Finding the strain along [100] under uniaxial stress at which Mn2Bi2Se2O3 (I4/mmm) reaches a given volume per atom

At which strain along [100] under uniaxial stress does Mn2Bi2Se2O3 (I4/mmm) have a volume per atom of 17.590 Å³, within 0.007 Å³? The calculations below, done with PBE in the unnamed plane-wave code, answer this. The setup allows runs at 0, +1, +2 and +3 % and at no other settings.

The first setting is 0 %. The result is 17.448 Å³. The value so far is too low. Since stretching a crystal usually gives it more volume, the next run was +2 %, which gave 17.535 Å³. Drawing a straight line through the last two results puts the target near +3.3 %. I ran the nearest setting, +3 %, and got 17.586 Å³. This meets the target of 17.590 Å³ within the tolerance, and the search stops after three runs.